Calculations with PBE in SIESTA are used to locate the share of Se replaced by Te at which ZrTiSe4 (single layer) has a formation energy of -1.1441 eV/atom, within 0.0200 eV/atom. Calculations are available only at 0, 25, 50, 75 and 100 %.

The search starts at 0 %, where the result is -1.2624 eV/atom.

A value that is too low at the extreme setting of the range leaves only one direction open. The search continued with 25 % and obtained -1.1475 eV/atom. This satisfies the tolerance around the target -1.1441 eV/atom, and the search concludes after two runs.